Target: a bulk modulus of 20 GPa, within 2 GPa, among 9 crystals that contain indium. Candidates are run one by one with MACE-MPA-0 in MACE.

Earlier calculations give the following volume per atom for the candidates.

| candidate | structure | volume per atom (Å³) |
|---|---|---|
| Mn2In3Rh2Sb | Pm | 18.45 |
| AlInC3N6 | R3c | 12.59 |
| MgInPO5 | P2_1/c | 13.33 |
| In2TeSe | Pmn2_1 | 31.76 |
| In2AsP | P4/nmm | 22.25 |
| InNiAuSn | P3m1 | 20.36 |
| ScIn2N3 | P-3m1 | 12.50 |
| Sc4GaIn | P-6m2 | 22.08 |
| In2SbP | P3m1 | 31.15 |

The choice is guided by earlier results for crystals that contain indium: where the volume per atom is larger, the bulk modulus is mostly lower. For MgInPO5, the first candidate, the result is 59 GPa. Too high. Next comes InNiAuSn, with a larger volume per atom of 20.36 Å³, giving 83 GPa. The rule of thumb fails for InNiAuSn, whose result moved off target. Since volume per atom is not all that counts, more candidates follow. To lower the result, we selected In2TeSe, whose volume per atom of 31.76 Å³ was larger, and obtained 19 GPa. This crystal is the one looked for, found after three runs.